# Tuning the minimum direct gap of SrCaF4 (R-3m) by biaxial strain in the (0001) plane

The question was at which biaxial strain in the (0001) plane the minimum direct gap of SrCaF4 (R-3m) reached 7.04 eV, within 0.02 eV. I answered it with calculations using PBE+SOC in FLEUR MaX-R8.1. Before these runs, the structures had already been relaxed with PBEsol. The calculations could only be run at -1.5, 0, +1.5 and +3 %.

At 0 %, the first result was 7.24 eV. This was too high. With only one result I could not tell which way to move, so the second run was at +1.5 %, giving 7.14 eV. Drawing a straight line through the last two results put the target at roughly +3.0 %, so I ran the closest available setting, +3 %. It gave 7.03 eV. With that run inside the tolerance, the search was complete after three runs.